Matching a wanted maximum zone-centre phonon frequency without LO shift within a set of crystals that contain aluminium

Among 10 crystals that contain aluminium, we look for one with a maximum zone-centre phonon frequency without LO shift of 297.14 cm⁻¹, to within 10.00 cm⁻¹. Each candidate is calculated in turn with r2SCAN, using the unnamed plane-wave code. From earlier calculations we already know the volume per atom of every candidate. They are collected here.

```
candidate    structure  volume per atom (Å³)
LiAlO2        I4_1/amd                  7.76
AlGaBi2          P-4m2                 32.20
AlIn3As2P2         R3m                 25.66
Al4Sb3As          Amm2                 27.75
Al3Ga2InP6        P31m                 21.23
AlAg             P-3m1                 16.54
Al2Ga4Sb3P3       P3m1                 24.63
TaAlCu2         P4/mmm                 13.74
LiAl2Co        Heusler                 12.27
YScAl2O6         P-3m1                 11.03
```

In earlier results for crystals that contain aluminium, the volume per atom and the maximum zone-centre phonon frequency without LO shift mostly move in opposite directions: a larger volume per atom tends to come with a lower maximum zone-centre phonon frequency without LO shift. This informs which candidate we take.

The first candidate is AlAg, and its maximum zone-centre phonon frequency without LO shift comes out as 336.65 cm⁻¹.

Since the value is too high, we pick a candidate with a larger volume per atom. That is Al3Ga2InP6, at 21.23 Å³, which yields 425.66 cm⁻¹.

Contrary to the rule of thumb, Al3Ga2InP6 took us further from the target. The volume per atom alone does not decide the outcome, and we carry on. We are above the target, so we move to a larger volume per atom and take Al4Sb3As (27.75 Å³). The result is 355.60 cm⁻¹.

That is too high, so we turn to a crystal with a larger volume per atom: AlGaBi2, whose volume per atom is 32.20 Å³. It gives 293.36 cm⁻¹.

That matches the target of 297.14 cm⁻¹, so this crystal is the one sought.